Goal: a band gap of 1.251 eV for WMoS4 (P-6m2), within 0.007 eV, by varying the biaxial strain in the (0001) plane. All runs use G0W0@PBE in ABINIT. Structure relaxation was done separately, with PBE+D3(BJ). The available settings are -2, -1, 0, +1 and +2 %. Runs at other settings are not possible.

The search starts at 0 % with a result of 1.273 eV.

This is too high, and one run does not show which way to go, so a second run is made at −2 %. It gives 1.324 eV.

The last two runs give a linear estimate of about +0.9 %, so the next run is at +1 %, the nearest available setting. It gives 1.238 eV.

No setting meets the tolerance. 0 % and +1 % are neighbours whose results bracket 1.251 eV, and the closer of the two is +1 % at 1.238 eV. Linear interpolation places the target near +0.6 %.